### A screen of crystals of space group Cm by density

Among 12 crystals of space group Cm, we seek one whose density is 7.381 g/cm³ within 0.300 g/cm³, calculating candidates one by one with MACE-MPA-0 in MACE.

For all candidates, the mean atomic mass is available beforehand:

```json
[
  {"candidate": "Ta3Nb2VN3", "mean atomic mass (u)": 91},
  {"candidate": "Be5CdO6", "mean atomic mass (u)": 21},
  {"candidate": "Y2InBN4", "mean atomic mass (u)": 45},
  {"candidate": "HfNbSiGeO8", "mean atomic mass (u)": 42},
  {"candidate": "CsLiH4SO5", "mean atomic mass (u)": 21},
  {"candidate": "CoNiSiS4", "mean atomic mass (u)": 39},
  {"candidate": "Al2BSb2As", "mean atomic mass (u)": 64},
  {"candidate": "Ga5In3SbAsP6", "mean atomic mass (u)": 67},
  {"candidate": "Zn4B3SbO10", "mean atomic mass (u)": 32},
  {"candidate": "NaZrTiBiO6", "mean atomic mass (u)": 47},
  {"candidate": "Ta3AsP2", "mean atomic mass (u)": 113},
  {"candidate": "MnFe5Ge2Sn2", "mean atomic mass (u)": 72}
]
```

Earlier results show a trend among crystals of space group Cm: the mean atomic mass and the density mostly rise together, so a higher mean atomic mass points to a higher density. The candidates are chosen accordingly. First, Be5CdO6 is calculated, giving a density of 4.134 g/cm³. This is too low, so a crystal with a higher mean atomic mass is next: NaZrTiBiO6, with 47 u. It gives 4.569 g/cm³. With the result below the target, the search moves to a higher mean atomic mass and takes MnFe5Ge2Sn2 (72 u), which gives 7.896 g/cm³. The last two results, taken along a straight line, suggest a mean atomic mass of roughly 68 u. Among the candidates left, Ga5In3SbAsP6 with 67 u is the closest match and gives 4.575 g/cm³. After four runs, the search stops short of its aim. The accumulated results and the guiding rule place the mean atomic mass of the wanted crystal between 67 u and 72 u. None of the remaining candidates lies in that interval, and the nearest value obtained was 7.896 g/cm³, for MnFe5Ge2Sn2.